The volume per atom of LuAu (CsCl type) is to reach 21.73 Å³ within 0.03 Å³. The biaxial strain in the (111) plane needed is found by calculations with PBE in GPAW. Of all settings, only -3, -2, -1 and 0 % can be used for runs.

Starting at -3 %, the result is 21.54 Å³.

Current value: too low. Because stretching a crystal usually gives it more volume, the search moves to -2 % and obtains 21.71 Å³.

The search is complete after two runs, as this result lies within tolerance.